Which of 10 point defects in crystals that contain titanium has a change in volume per atom of 2.5 %, within 0.2 %? To find out, we calculate the change in volume per atom for one candidate after another with rev-vdW-DF2 in VASP.

Below is the distance to the site's neighbours of every candidate as obtained in earlier calculations.

| candidate | crystal structure | defect | mean distance to neighbours (Å) |
|---|---|---|---|
| Ti | P6/mmm | 11.1% Sc | 2.902 |
| TiMoTe3Se | P3m1 | 16.7% Cl | 2.588 |
| TiSe2 | CdI2 type | La-doped, cell of 27 atoms | 2.901 |
| Hf2TiS6 | P-3m1 | 25% In | 2.600 |
| TiSn2S6 | P-3m1 | Zr-doped, cell of 36 atoms | 2.573 |
| HfTiSe2S2 | P2/m | In-doped, cell of 24 atoms | 2.686 |
| TiCl3 | R-3 | 25% Co | 2.402 |
| ZrTiSeS3 | P3m1 | I-doped, cell of 24 atoms | 2.841 |
| TiMo3Te5Se3 | P3m1 | Br-doped, cell of 36 atoms | 2.652 |
| TiMoTe4 | P-6m2 | 25% Sb, +1.5% biaxial strain in the (0001) plane | 2.756 |

The choice is guided by a pattern seen in earlier results for point defects in crystals that contain titanium: a larger distance to the site's neighbours mostly comes with a larger change in volume per atom. The first candidate is TiMoTe4 with 25% Sb, and its change in volume per atom comes out as -1.7 %. Because the result is too low, we choose Ti with 11.1% Sc next, whose distance to the site's neighbours of 2.902 Å is larger. Its value is 3.3 %. Fitting a straight line through the two most recent results gives a distance to the site's neighbours of about 2.879 Å, and the nearest remaining candidate, La-doped TiSe2 at 2.901 Å, yields 5.7 %. The value for La-doped TiSe2 moved against the expected direction, so the distance to the site's neighbours is not all that counts here. We proceed with the remaining candidates. Because the result is too high, we choose I-doped ZrTiSeS3 next, whose distance to the site's neighbours of 2.841 Å is smaller. Its value is 2.6 %. That does it: I-doped ZrTiSeS3 comes out at 2.6 %, within the tolerance of the target, after four runs altogether.